For MoSe2 (P6_3/mmc), we seek the number of layers that yields a minimum direct gap of 2.082 eV to within 0.005 eV, by means of HSE06@PBE calculations in GPAW. Structural relaxation was carried out beforehand at the PBE+D3(BJ) level. No settings other than 1, 2, 3 and 4 layers were included in the calculations.

Starting at 4 layers, we obtain 2.072 eV. The starting setting lay at the end of the available range and produced a value that was too low. Only settings on one side are thus admissible, and 2 layers, tested next, gives 2.115 eV. The runs at 2 layers and 4 layers lie on either side of the target, so 3 layers is tried next and yields 2.084 eV. As this matches 2.082 eV within the tolerance, the procedure is complete after three runs.